## Strain along [110] under uniaxial stress and the density of GaIn3As4 (P-43m)

This section asks one question. What strain along [110] under uniaxial stress gives GaIn3As4 (P-43m) a density of 5.578 g/cm³, within 0.008 g/cm³? Runs with PET-OMAD-S in UPET settle it. The available settings are -4.5, -3, -1.5 and 0 %. No others can be used.

We start at 0 %. The result is 5.525 g/cm³. A value that is too low calls for a change of setting. Since stretching a crystal usually lowers its density, the change went toward -1.5 %. This gave 5.562 g/cm³. The step helped but was too small. Going on to -3 % gives 5.601 g/cm³. The search ends without a match. The settings -3 % and -1.5 % are neighbours, and the target of 5.578 g/cm³ lies between their results. Neither result is within the tolerance. The closest is -1.5 %, with 5.562 g/cm³. A straight line between the two results reaches the target at about -2.1 %.